## Solving for the thickness of a film with (100) faces at which SrCl2 (Pnnm) reaches a target electron affinity

The target is an electron affinity of 2.365 eV for SrCl2 (Pnnm), within 0.007 eV. The setting to vary is the thickness of a film with (100) faces. Each run uses PBEsol in the unnamed code. We can run the calculation at 6.6, 9.9, 13.2 and 16.5 Å, and at no other setting.

The first run is at 13.2 Å. It gives 2.477 eV. Too high. A single run cannot show the direction. The next run is at 16.5 Å. It yields 2.515 eV.

The value moved away from the target. So we switch sides and run at 9.9 Å. The result is 2.423 eV. This moved toward the target but did not reach it. The next setting is 6.6 Å, beyond the last. It yields 2.369 eV. This matches the target of 2.365 eV within the tolerance. The search ends after four runs.